Task: among 13 crystals that contain gallium, find one with a formation energy of -0.280 eV/atom, within 0.050 eV/atom. Each candidate is calculated in turn with PBEsol in Quantum ESPRESSO.

Earlier calculations provide the volume per atom. The table shows it for each candidate.

| candidate | volume per atom (Å³) |
|---|---|
| YGaO3 (I4/mcm) | 10.8 |
| LaGaCd (P-6m2) | 24.3 |
| ScGa2InN4 (P2/m) | 10.6 |
| LaGaIn (P-6m2) | 25.7 |
| Sc4Ga2PtIr (R-3m) | 17.4 |
| GaCuO2 (P3m1) | 11.9 |
| ScAl2GaN4 (R-3m) | 9.3 |
| Li3AlGa2S6 (C2/m) | 16.0 |
| ScAl2Ga3N6 (P31m) | 11.5 |
| Ga3SbP2 (P3m1) | 22.7 |
| GaIn2P3 (I-4m2) | 23.5 |
| GaIn3Sb2As2 (P3m1) | 29.9 |
| GaFe3O6 (R3) | 9.7 |

Earlier results for crystals that contain gallium help here. In these, the formation energy is mostly higher when the volume per atom is larger.

The calculation for ScGa2InN4 comes first. It gives a formation energy of -0.534 eV/atom. Below the target. The next candidate, GaCuO2, has a larger volume per atom of 11.9 Å³. It gives -1.065 eV/atom. GaCuO2 went the wrong way, against the rule of thumb. The volume per atom alone does not decide the result. We continue. To bring the value up, the next choice has a larger volume per atom: Ga3SbP2, at 22.7 Å³, giving -0.240 eV/atom. This crystal fits. The search stops here.